One candidate at a time, the ionisation energy of 11 films that contain germanium is calculated with PBE+D3 in CP2K until one lies within 0.10 eV of 7.88 eV.

Earlier calculations give the band gap of each candidate, as listed below.

```
candidate         crystal structure             film  band gap (eV)
GeSn(10-10)                wurtzite  3.7 Å, H-capped            1.3
GeSnO4(010)                    Cmmm            6.6 Å            1.1
Ge3N4(0001)                  P6_3/m            6.2 Å            1.0
GeO2(001)                  P4_12_12            7.2 Å            2.1
Ge2SnPb(11-20)                 P3m1            4.5 Å            0.4
SiGeSn2(11-20)                  R3m  8.6 Å, H-capped            0.9
BaGeF6(11-20)                  R-3m           11.2 Å            5.4
Si2Ge3C(100)                   Imm2            3.6 Å            0.2
Ge2Sn(010)                     Imm2  6.4 Å, H-capped            0.7
Si2GeSnC2(11-20)               P3m1            3.5 Å            0.5
SiGeO4(010)                      Pc           15.3 Å            1.6
```

For films that contain germanium, earlier results point to a link: a larger band gap usually comes with a higher ionisation energy. The search uses this as a guide. A first calculation, for Ge2SnPb(11-20), yields an ionisation energy of 4.76 eV. The value lies below the target, so the search turns to a larger band gap and takes SiGeO4(010), at 1.6 eV. This gives 6.79 eV. Linear estimation from the last two results suggests a band gap of about 2.2 eV. With 2.1 eV, GeO2(001) is the nearest candidate left. It yields 7.92 eV. Its value matches the target of 7.88 eV within the tolerance, so the search ends here.